We ask at which pressure the lattice parameter a of TiAlIrRu (P4mm) reaches 3.025 Å, within 0.002 Å. PBEsol calculations in Quantum ESPRESSO answer this. Calculations are available only at 0, 3, 6 and 9 GPa.

The first run, at 0 GPa, gives 3.037 Å. Because pressure usually shortens the lattice parameters, a result that is too high points to 6 GPa. That setting gives 3.011 Å.

Drawing a straight line through the last two results points to about 2.8 GPa. At the nearest setting, 3 GPa, the result is 3.024 Å. The result lies within the tolerance. The search ends after three runs.